Calculations with PET-MAD-S 1.6 (UPET) were used to establish which biaxial strain in the (001) plane brings the volume per atom of CdSe (zinc blende) to 29.12 Å³, with a tolerance of 0.02 Å³. Only the settings 0, +0.8, +1.6 and +2.4 % were accessible in the calculations.

The first run, at 0 %, gives 28.85 Å³.

The value obtained so far is too low. Since stretching a crystal usually gives it more volume, the next run uses +0.8 %, which gives 28.99 Å³.

A linear estimate from the last two points puts the target near +1.54 %, so the next run is at +1.6 %, the closest available setting. It yields 29.11 Å³.

This lies within the tolerance, so the search ends here.

Below, the complete set of runs described in this section is given in the sequence in which they were made.

```
strain (%),volume per atom (Å³)
0,28.85
0.8,28.99
1.6,29.11
```